# A wanted bulk modulus and where to find it among crystals that contain gallium

In this example we search 9 crystals that contain gallium for a bulk modulus of 118 GPa, allowing 4 GPa, and we calculate the bulk modulus of one candidate at a time with MACE-MPA-0 in MACE. The table below gives the volume per atom of every candidate, taken from earlier calculations.

```
candidate    structure  volume per atom (Å³)
GaInSb2          P-4m2                32.859
Mn2GaCdNi4        R-3m                13.097
AlGaInP3            Pc                22.697
Sc3GaIn2N6          R3                14.419
GaCuS2        P6_3/mmc                19.616
YAl6GaN8          C2/m                 9.582
Sc2Ga4FeGe2     I4/mmm                17.483
GaIn6P7             R3                25.839
EuAl2GaAs         P3m1                22.867
```

Within crystals that contain gallium, earlier results show that a lower bulk modulus is mostly found together with a larger volume per atom, and we let this guide the choice.

1. The first candidate is GaIn6P7, and the calculation gives a bulk modulus of 70 GPa.
2. As the last result is too low, we pick GaCuS2, whose volume per atom of 19.616 Å³ is smaller, and find 71 GPa.
3. To raise the result, a candidate with a smaller volume per atom is selected: Mn2GaCdNi4 (13.097 Å³), giving 137 GPa.
4. If we draw a straight line through the last two results, the target falls at a volume per atom of roughly 14.974 Å³. The closest remaining candidate is Sc3GaIn2N6, at 14.419 Å³, which yields 116 GPa.

This crystal thus meets the target of 118 GPa within the tolerance, and the search is complete after four runs.